Tuning the mean nearest-neighbour distance of ZrVN2 (P4/mmm) by strain along [110] under uniaxial stress

At which strain along [110] under uniaxial stress does ZrVN2 (P4/mmm) reach a mean nearest-neighbour distance of 2.1781 Å, within 0.0006 Å? We determine this by PBEsol calculations with GPAW 26.7.0. Keep in mind that calculations are possible at 0, +0.75, +1.5 and +2.25 % and at no other settings.

At 0 %, the first calculation gives 2.1798 Å. Because the opening run was made at an extreme setting and already gave a value that is too high, the search can only move in one direction. We continue with +0.75 %, which yields 2.1767 Å. Since 0 % and +0.75 % are adjacent settings and their results lie on opposite sides of the target of 2.1781 Å, the search cannot go further. Neither is close enough. Of the two, +0.75 % comes nearer, giving 2.1767 Å. Drawing a straight line between the two results, the target would lie at about +0.41 %.